**Hunting for a particular Young's modulus among crystals that contain iodine**

Which of 8 crystals that contain iodine has a Young's modulus of 9.2 GPa, to within 0.2 GPa? To find out, the Young's modulus is calculated for one candidate at a time with rev-vdW-DF2 in Quantum ESPRESSO.

Previous calculations supply the volume per atom of all the candidates, gathered in the table below.

| candidate | volume per atom (Å³) |
|---|---|
| HgI2 (P4_2/nmc) | 40.71 |
| TlI (CsCl type) | 37.20 |
| TlI (Cmcm) | 38.94 |
| PbIBr (P3m1) | 38.68 |
| PI3 (P6_3) | 38.52 |
| AuI (P4_2/ncm) | 32.31 |
| TlI (rock salt) | 42.72 |
| SnI4 (P-43m) | 45.82 |

The choice is guided by what earlier results show for crystals that contain iodine: those with a larger volume per atom mostly have a lower Young's modulus. Beginning with HgI2, we obtain a Young's modulus of 14.5 GPa. The last result is too high. Going to a larger volume per atom means SnI4, with 45.82 Å³, and its result is 9.3 GPa. With that result, the search has found its crystal, after two runs.